**Searching crystals that contain tellurium for a target density**

The search covers 12 crystals that contain tellurium and looks for a density of 3.8 g/cm³ ± 0.2 g/cm³. Each candidate gets its own PBEsol calculation in VASP. The mean atomic mass of each candidate, known beforehand, appears below.

\begin{tabular}{lrr}
\hline
candidate & structure & mean atomic mass (u) \\
\hline
W2TeS6O3 & Cmmm & 61.30 \\
AlAgTeS & Cc & 73.63 \\
GeBi2Te2Se2 & R-3m & 129.10 \\
HfTeO4 & Cmmm & 61.68 \\
ZnHg2Te3 & P3m1 & 141.56 \\
CsYTe2 & R-3m & 119.25 \\
SrTaTe3 & P6\_3/mmc & 130.27 \\
Na2Li2TeSe & R3m & 44.41 \\
ZnHg3Te4 & Amm2 & 147.19 \\
Na2Li2TeO & R3m & 33.91 \\
Cs2TeI3Cl3 & R3m & 97.83 \\
Ga2TeS & R-3m & 74.78 \\
\hline
\end{tabular}

Among crystals that contain tellurium, earlier results show that a higher mean atomic mass mostly goes with a higher density. This guides the choice.

The candidate Na2Li2TeSe goes first and gives 3.0 g/cm³. The result stays under the target. The next candidate, HfTeO4, has a higher mean atomic mass (61.68 u) and gives 7.7 g/cm³. The result exceeds the target. We move to a lower mean atomic mass and pick W2TeS6O3 (61.30 u), which gives 4.5 g/cm³. The search ends without a match. The results so far and the search rule place the wanted crystal at a mean atomic mass between 44.41 u and 61.30 u, but no untried candidate falls in that range. The closest result is that of W2TeS6O3, at 4.5 g/cm³.